To find a crystal with an elastic constant C11 of 46 GPa, within 1 GPa, among 12 crystals that contain iodine, the candidates are calculated successively with PBEsol in VASP. Earlier calculations provide the formation energy for every candidate, as given in the following table.

```
candidate    structure  formation energy (eV/atom)
RbIBr2          P4/mmm                      -0.944
CsSnI2Br        P4/mmm                      -1.182
NaAg3I4          P-43m                      -0.590
Cs3Rb2I3Br2     I4/mmm                      -1.749
Zn2PI             P3m1                      -0.323
Li2CuI3          P-3m1                      -0.928
Rb3I2Br         P4/mmm                      -1.684
Li6I3N           P-3m1                      -0.967
Cs3I2Br         P4/mmm                      -1.762
K3I2Br          P4/mmm                      -1.643
Cs2Mg2I3Br3      P-6m2                      -1.629
CsKIBr            P4mm                      -1.739
```

Among crystals that contain iodine, a higher formation energy has in earlier results mostly gone together with a higher elastic constant C11. The search draws on this tendency.

1. For CsKIBr, the first candidate, the calculation yields 20 GPa.
2. This result is too low, so a crystal with a higher formation energy is taken next: CsSnI2Br, with a formation energy of -1.182 eV/atom. It gives 46 GPa.

This crystal is therefore the one sought, and the search ends.